**Finding the thickness of a hydrogen-capped film with (110) faces that gives SiC (zinc blende) the wanted minimum direct gap**

The question here is what thickness of a hydrogen-capped film with (110) faces brings the minimum direct gap of SiC (zinc blende) to 1.58 eV, to within 0.04 eV. Calculations with PBEsol in GPAW 26.7.0 answer it. Before these calculations, the structures had been relaxed with PBE. Calculations were possible at 6.2, 9.2, 12.3 and 15.4 Å, and at no other settings.

Starting at 12.3 Å gives 1.70 eV. Above target. To see which way to go, the next run is at 9.2 Å, with 1.91 eV. Wrong direction. Going to the other side, at 15.4 Å, gives 1.58 eV. Close enough to the target of 1.58 eV. Done after three runs.